Using r2SCAN in VASP, we calculate the ionisation energy of 10 sheets that contain hafnium one by one until one comes within 0.030 eV of 6.015 eV. The crystal structures had been relaxed with PBE before these calculations. Here is the band gap of each candidate, taken from earlier calculations.

| candidate | band gap (eV) |
|---|---|
| HfTiSe3S | 0.244 |
| HfBrN | 2.526 |
| ZrHfTiS6 | 1.063 |
| Hf2Se3S | 1.068 |
| Hf2SeS3 | 1.283 |
| Hf3TeSeS4 | 1.115 |
| Hf3Se5S | 1.038 |
| Hf6TeSe10S | 0.825 |
| ZrHfTeSeS2 | 0.320 |
| Hf3TeSe4S | 0.791 |

Earlier results for sheets that contain hafnium show that those with a larger band gap mostly have a higher ionisation energy. We use that to pick the next candidate.

The first candidate, Hf3TeSeS4, gives 6.060 eV.

That is too high. The next candidate, Hf3Se5S, has a smaller band gap (1.038 eV) and gives 6.010 eV.

The result falls inside the tolerance, so this crystal is the one we were after.